At what biaxial strain in the (001) plane does the density of Al8Cu2PtRu (C222) reach 5.90 g/cm³, within 0.01 g/cm³? Calculations with PBEsol in VASP answer the question. The calculations could be run only at -2.25, -1.5, -0.75 and 0 %.

At 0 %, the first calculation yields 5.85 g/cm³.

A known effect guides the next step: stretching a crystal usually lowers its density. The value so far is too low. So the search moves to −1.5 %. That run gives 5.95 g/cm³.

A linear estimate from the last two runs puts the target near −0.75 %. We run at −0.75 %, the nearest setting. The result is 5.90 g/cm³.

This meets the target closely enough, and the search ends.